Search over share of Si replaced by Sn for a target mean nearest-neighbour distance of Si (diamond)

Target: mean nearest-neighbour distance of Si (diamond) equal to 2.884 Å, within 0.030 Å. The share of Si replaced by Sn needed is found from PET-OMat-S calculations in UPET. Only the settings 0, 37.5, 50, 75 and 100 % are available for calculation.

At 75 %, 2.717 Å is obtained. Result too low. A second setting, 50 %, is tested to fix the direction. It gives 2.629 Å.

The last step went the wrong way, so 100 %, on the other side, is tried next. It gives 2.881 Å. The value is within the tolerance, and the search was stopped here, after three runs.